Goal: one of 12 crystals that contain indium with a formation energy of −0.431 eV/atom, within 0.050 eV/atom. Candidates are calculated singly with PBE in Quantum ESPRESSO 7.5. Below, each candidate is listed with its mean atomic mass, which I already have.

| candidate | mean atomic mass (u) |
|---|---|
| GaInO3 (Pnma) | 47 |
| Sc4AlInBN7 (Cm) | 31 |
| InNiAg (P6_3/mmc) | 94 |
| AlIn (Imma) | 71 |
| ZnInPt6 (P4/mmm) | 169 |
| SrInN (P4_2/mmc) | 72 |
| Ga2In3Sb2As3 (R3m) | 95 |
| Al2Ga3In3N8 (P3m1) | 45 |
| InAg2Au (P3m1) | 132 |
| ScInN2 (Amm2) | 47 |
| GaInN2 (R3m) | 53 |
| In4As2PN (Cm) | 82 |

In earlier results for crystals that contain indium, the formation energy was mostly higher when the mean atomic mass was higher. This guides the search.

First I calculate Ga2In3Sb2As3 and get −0.183 eV/atom. Above the target. A crystal with a lower mean atomic mass comes next, SrInN with 72 u, giving −0.155 eV/atom. The rule of thumb fails for SrInN: its result is further from the target. So the mean atomic mass does not settle it, and I keep searching. We are above the target. Next is GaInN2, with a lower mean atomic mass of 53 u. Its result is −0.102 eV/atom. The result for GaInN2 moved away from the target, against the rule of thumb, so the mean atomic mass is not all that counts. I continue the search. To bring the value down, we pick a crystal with a lower mean atomic mass: Sc4AlInBN7, at 31 u. This gives −1.043 eV/atom. From the last two results, a linear estimate puts the target at a mean atomic mass of about 45 u. Among the remaining crystals, Al2Ga3In3N8 is closest with 45 u. It gives −0.398 eV/atom. This is the crystal I was looking for, so the search ends here.